# Searching among crystals of three elements for a target mean nearest-neighbour distance

Out of 14 crystals of three elements, I looked for one with a mean nearest-neighbour distance of 2.395 Å, within 0.030 Å. Each candidate was calculated in turn using MACE-MPA-0 in MACE 0.3.16.

Below is a table of the candidates with their mean atomic mass, which is already known.

```json
[
  {"candidate": "NbGaO4", "structure": "C2/m", "mean atomic mass (u)": 37.8},
  {"candidate": "CeIr3B", "structure": "Pm-3m", "mean atomic mass (u)": 145.5},
  {"candidate": "HgPtO2", "structure": "R-3m", "mean atomic mass (u)": 106.9},
  {"candidate": "Zn2CdO3", "structure": "Cmc2_1", "mean atomic mass (u)": 48.5},
  {"candidate": "Fe3Co4Ni5", "structure": "P4/mmm", "mean atomic mass (u)": 58.1},
  {"candidate": "Sc3InO6", "structure": "Pc", "mean atomic mass (u)": 34.6},
  {"candidate": "GeSn2Pb3", "structure": "Imm2", "mean atomic mass (u)": 155.3},
  {"candidate": "VW2Si6", "structure": "C2/m", "mean atomic mass (u)": 65.2},
  {"candidate": "ZnHgS2", "structure": "P3m1", "mean atomic mass (u)": 82.5},
  {"candidate": "Ce2CoO4", "structure": "I4/mmm", "mean atomic mass (u)": 57.6},
  {"candidate": "Ti4TeO7", "structure": "Pmm2", "mean atomic mass (u)": 35.9},
  {"candidate": "CrMoC2", "structure": "P-3m1", "mean atomic mass (u)": 43.0},
  {"candidate": "LaB5P", "structure": "P4mm", "mean atomic mass (u)": 32.0},
  {"candidate": "AlInO3", "structure": "cubic perovskite", "mean atomic mass (u)": 38.0}
]
```

For crystals of three elements, earlier results suggest that a higher mean atomic mass usually goes with a larger mean nearest-neighbour distance. This trend helped to decide which candidate to try next. First, GeSn2Pb3 was calculated, and the result is 2.814 Å. As this is too high, a crystal with a lower mean atomic mass was needed, and ZnHgS2, at 82.5 u, gives 2.415 Å. This lies close enough to the target of 2.395 Å, so the search ended with this crystal after two runs.